We looked for the share of O replaced by S that brings the lattice parameter c of Sr2CuO3 (Immm) to 13.2082 Å, with a tolerance of 0.1000 Å, using vdW-DF-C09 in SIESTA 5.4.2. Only the settings 0, 33.3, 66.7 and 100 % were possible for the runs.

The first run, at 100 %, gives 14.8848 Å. The value from the first run, at the extreme setting, was too high. With only one direction left to go, we moved on to 33.3 %. This run gave 13.2103 Å. We stopped here, since this result is within the tolerance. In total the search took two runs.